The task is to find which of 10 crystals of space group P6_3mc has a density of 2.124 g/cm³, within 0.200 g/cm³. We shall calculate the density with SevenNet-0+D3(BJ) in SevenNet 0.13.0, taking one candidate after another. The mean atomic mass is already known for all the candidates. It is listed below.

| candidate | mean atomic mass (u) |
|---|---|
| CdS | 72.2 |
| ZnS | 48.7 |
| SiCO4 | 17.3 |
| ZrC | 51.6 |
| BiTeCl | 124.0 |
| GaSe | 74.3 |
| SiGeO4 | 27.5 |
| HgS | 116.3 |
| WSeS | 98.3 |
| SnS2 | 60.9 |

For crystals of space group P6_3mc, earlier results suggest that the density is mostly higher where the mean atomic mass is higher. This is our guide in choosing the next candidate.

The search starts with GaSe, for which we obtain 4.979 g/cm³. Too high. Following the rule of thumb, we move to a lower mean atomic mass and try SiGeO4 (27.5 u), which gives 2.398 g/cm³. Using a linear estimate from the last two results, the target should lie at a mean atomic mass of about 22.5 u. The nearest candidate left is SiCO4, at 17.3 u, which gives 2.116 g/cm³. That falls within the tolerance, so the search among the crystals is complete.